I search 11 crystals of space group F-43m that contain tungsten for an elastic constant C11 of 399.96 GPa, within 9.00 GPa. Each candidate gets its own PBEsol calculation in the unnamed code.

The table below lists the formation energy of each candidate from earlier calculations.

| candidate | formation energy (eV/atom) |
|---|---|
| TaAlWMo | 0.08 |
| TaIrWMo | -0.08 |
| NbWMo2 | -0.07 |
| TiAlIrW | -0.35 |
| Ti2TaW | 0.01 |
| TaRuWMo | -0.09 |
| TiTaRuW | -0.13 |
| NbNiWMo | 0.11 |
| TaRhWMo | -0.04 |
| TiNiWMo | -0.06 |
| TiIrWMo | -0.32 |

Among crystals of space group F-43m that contain tungsten, a higher formation energy mostly goes with a lower elastic constant C11, according to earlier results. That guides which candidate I try.

The first candidate is Ti2TaW, with an elastic constant C11 of 237.81 GPa.

The value is too low. Next is TiIrWMo, with a lower formation energy of -0.32 eV/atom, and it gives 440.35 GPa.

The value is too high. Next is TiTaRuW, with a higher formation energy of -0.13 eV/atom, and it gives 387.27 GPa.

After three runs, the search ends without a match. The results so far and the rule behind the search point to a crystal with a formation energy between -0.32 eV/atom and -0.13 eV/atom, but none of the untried candidates lies in that range. The closest value comes from TiTaRuW, at 387.27 GPa.